We look for the biaxial strain in the (0001) plane at which SiC (wurtzite) has a volume per atom of 10.512 Å³. A result within 0.020 Å³ of this counts as a match. All runs use PET-OMat-S in UPET. Only the following settings are open to us for calculations: -0.75, 0, +0.75 and +1.5 %. Any answer must come from one of these.

Our first calculation is at -0.75 %, and the result is 10.357 Å³.

At this point the result is too low. Here a basic fact helps us: stretching a crystal usually gives it more volume. Following it, we choose +0.75 % for the next run and obtain 10.649 Å³.

A linear estimate from the last two runs puts the target at about +0.05 %. The nearest setting we can use is 0 %, which gives 10.503 Å³.

We have reached 10.512 Å³ within the tolerance, and the search ends here.